Calculations with Stillinger-Weber in LAMMPS 22 Jul 2025 are carried out at several values of the biaxial strain in the (001) plane until the density of Cd4Hg4SeS7 (Pm) lies within 0.01 g/cm³ of 6.34 g/cm³. Calculations are available at the following settings only: -0.5, 0, +0.5 and +1 %.

The first calculation, at +1 %, yields 6.29 g/cm³.

The last value was too low, and stretching a crystal usually lowers its density. Accordingly, 0 % is tried next and yields 6.37 g/cm³.

Linear estimation from the last two runs suggests +0.38 %. Taking the nearest available setting, +0.5 %, one obtains 6.33 g/cm³.

The result meets the target within the tolerance, and the search stops here, after three runs.

The following table gives every run, in the sequence in which it was performed.

```
strain (%)	density (g/cm³)
1	6.29
0	6.37
0.5	6.33
```